Search for a target transverse speed of sound among crystals of space group R-3m

The aim is to identify, among 13 crystals of space group R-3m, a crystal whose transverse speed of sound is 2.160 km/s to within 0.100 km/s. Candidates are calculated one after another with PBEsol using Quantum ESPRESSO 7.5.

The mean nearest-neighbour distance of each candidate is known from earlier calculations and is listed below.

```json
[
  {"candidate": "AuIrS2", "mean nearest-neighbour distance (Å)": 2.3078},
  {"candidate": "MgGeO2", "mean nearest-neighbour distance (Å)": 2.1917},
  {"candidate": "YPt3B", "mean nearest-neighbour distance (Å)": 2.2997},
  {"candidate": "TiNb2B6", "mean nearest-neighbour distance (Å)": 1.9720},
  {"candidate": "MgZnO2", "mean nearest-neighbour distance (Å)": 2.1112},
  {"candidate": "Ba2CuIO2", "mean nearest-neighbour distance (Å)": 2.3521},
  {"candidate": "Ba2CaB2O6", "mean nearest-neighbour distance (Å)": 1.7264},
  {"candidate": "Ba2HN", "mean nearest-neighbour distance (Å)": 2.7983},
  {"candidate": "KScO2", "mean nearest-neighbour distance (Å)": 2.2755},
  {"candidate": "NaLiCo2O4", "mean nearest-neighbour distance (Å)": 1.9886},
  {"candidate": "Ta2AlB6", "mean nearest-neighbour distance (Å)": 1.9510},
  {"candidate": "CaPbF4", "mean nearest-neighbour distance (Å)": 2.3843},
  {"candidate": "SrMgTe2", "mean nearest-neighbour distance (Å)": 3.0683}
]
```

The choice of candidate is guided by earlier results for crystals of space group R-3m: where the mean nearest-neighbour distance is larger, the transverse speed of sound is mostly lower.

For NaLiCo2O4, the first crystal calculated, the transverse speed of sound is 4.214 km/s. The value is above the target. Next comes a crystal with a larger mean nearest-neighbour distance: CaPbF4, at 2.3843 Å. Its result is 2.189 km/s. With this result the target of 2.160 km/s is met within the tolerance, and this crystal is therefore the answer.